Finding the pressure that gives Ta2C (CdI2 type) a chosen mean nearest-neighbour distance

The question is this. At what pressure does the mean nearest-neighbour distance of Ta2C (CdI2 type) reach 2.1590 Å, within 0.0010 Å? We answer it with PET-OMAD-S calculations in UPET 0.3.1. The available settings are 0, 3, 6 and 9 GPa. No others can be run.

Run one, at 0 GPa, returns 2.1791 Å. So far the value is too high. Since pressure usually brings the atoms closer together, the search moves to 3 GPa. The result is 2.1721 Å. A straight line through the last two runs reaches the target at about 8.6 GPa. The nearest setting available is 9 GPa. It gives 2.1591 Å. This meets the target of 2.1590 Å. We stop here.